## Finding the biaxial strain in the (001) plane that gives LaMnGa2 (P4/mmm) its target volume per atom

We want the biaxial strain in the (001) plane at which the volume per atom of LaMnGa2 (P4/mmm) comes to 19.491 Å³, give or take 0.050 Å³. Calculations with PBEsol in GPAW should tell us. The settings available for runs are -2.4, -1.2, 0, +1.2 and +2.4 %, and only those.

The first run, at +1.2 %, gives 19.176 Å³. So far the result is too low. We know that stretching a crystal usually gives it more volume, so that points to +2.4 % as the next setting. It gives 19.483 Å³. That result is within the tolerance, which wraps up the search after two runs.